Runs with PBE+D3(BJ) in GPAW are used to find the biaxial strain in the (010) plane at which Bi2Se3 (Pnma) has a volume per atom of 26.02 Å³, to within 0.07 Å³. Calculations are available only at the following settings: -4.5, -3, -1.5 and 0 %.

At 0 %, the first run yields 27.37 Å³. The next run uses -1.5 % and gives 26.85 Å³. This choice follows from the value so far being too high, since stretching a crystal usually gives it more volume.

A straight line through the last two runs reaches the target at about -3.9 %. The nearest available setting is -4.5 %, which gives 25.98 Å³. This value is acceptable, being within the tolerance, and the search concludes with three runs in all.